Which of 17 crystals of 5 elements has a Young's modulus of 102.2 GPa, to within 10.0 GPa, is determined by calculating one candidate after another with PET-OMat-S in UPET. Earlier calculations provide the volume per atom of every candidate, as summarised in the table below.

```
candidate             volume per atom (Å³)
Ga5InSb2AsP3 (Pm)                   25.137
AlGaIn2Sb3As (Cm)                   31.414
Al3In3Sb2AsP3 (Pmm2)                26.696
MgZnCd3Te4Se (C222)                 33.240
Rb3AgAu2C6N6 (P-1)                  27.584
ZnCd3PbTe4Se (C222)                 35.838
Zn3Cd3Te2Se2S2 (Pm)                 27.272
Co2Ni4PtIrSi8 (Pm)                  12.838
Al5Ga2InAs6P2 (Pm)                  23.526
Li2AlInW4O16 (C2)                   11.386
Hf2TaNb2CN4 (Cm)                    11.444
Al2Ga3In4BSb10 (C2)                 31.104
KNbCdWO6 (F-43m)                    13.161
Zr2Hf2NbVN6 (P3m1)                  11.293
YAl3Ga3InN8 (Pm)                    12.574
Ti4Ni2WMoSi8 (Cm)                   14.312
GaIn2SbAsP (Pm)                     28.757
```

For crystals of 5 elements, a larger volume per atom has been found in earlier results to go mostly with a lower Young's modulus, and the selection was guided accordingly.

A first calculation is performed for Rb3AgAu2C6N6 and yields a Young's modulus of 9.0 GPa.

As the value falls short of the target, a candidate with a smaller volume per atom is chosen, namely Ti4Ni2WMoSi8 (14.312 Å³), which yields 178.6 GPa.

This result is too high, so a crystal with a larger volume per atom is taken next: Al5Ga2InAs6P2, with a volume per atom of 23.526 Å³. It gives 97.7 GPa.

This crystal is thus the one sought, and no further candidates were calculated. In total, three runs were made.